**Value of the biaxial strain in the (001) plane for a chosen strain normal to the plane in Ga2Fe3Co3C (P4mm)**

The task is to find the biaxial strain in the (001) plane at which Ga2Fe3Co3C (P4mm) has a strain normal to the plane of -1.487 %, within 0.100 %, using PBE in GPAW. Calculations are available only at the following settings: -1, -0.5, +0.5 and +1 %.

The search begins at -1 %, with a result of 1.363 %. The result is too high, and because a crystal that is stretched in a plane usually gets thinner across it, the next setting is -0.5 %. It yields 0.641 %. A straight line through the two latest runs gives about +0.97 %. Rounded to the nearest setting, +1 %, the run yields -1.543 %. The result meets the target of -1.487 % within the tolerance, so no further run is needed. The search took three runs.